What share of As replaced by Sb gives AlInAsP (Pmm2) the formation energy we want?

The aim is to find the share of As replaced by Sb that gives AlInAsP (Pmm2) a formation energy of -0.323 eV/atom, within 0.007 eV/atom. This is worked out with a series of calculations using PET-OMat-S in UPET. Runs are possible at 0, 33.3, 66.7 and 100 %, and at no other settings.

The first run, at 66.7 %, gives -0.271 eV/atom. That lies above the target. To see which way to go, a second run is made at 0 %, and it gives -0.377 eV/atom.

The linear estimate from the last two runs is about 34 %. The nearest setting to that is 33.3 %, and the run there gives -0.323 eV/atom. This meets the target of -0.323 eV/atom within the tolerance, so no further runs are needed. In all, the search took three runs.